Among 8 crystals of space group C2/m, we are looking for one with a density of 6.57 g/cm³, within 0.10 g/cm³. We compute the density for one crystal after another, using PBEsol in VASP.

We don't have to calculate the mean atomic mass. It is already known for all candidates:

| candidate | mean atomic mass (u) |
|---|---|
| InSe | 96.90 |
| C | 12.01 |
| NaI | 74.95 |
| V2H | 34.30 |
| TiO | 31.93 |
| Al | 26.98 |
| Al3Cu2 | 41.61 |
| Te | 127.60 |

To choose the next candidate, we lean on earlier results for crystals of space group C2/m, which show that those with a higher mean atomic mass mostly have a higher density.

Starting with C, the density is 2.17 g/cm³.

This is below the target. The next crystal is Te, whose mean atomic mass of 127.60 u is higher. It gives 6.78 g/cm³.

Too high. NaI, whose mean atomic mass is 74.95 u, is lower in mean atomic mass and gives 3.55 g/cm³.

As the result falls short of the target, InSe, with a higher mean atomic mass of 96.90 u, is calculated next and gives 6.24 g/cm³.

After four runs, the picture is this. Based on our results and the rule behind the search, the wanted crystal should have a mean atomic mass between 96.90 u and 127.60 u. When we check the untried candidates, not one of them has a mean atomic mass in that interval. So we close the search without finding it. For reference, the closest value we saw was Te's, 6.78 g/cm³.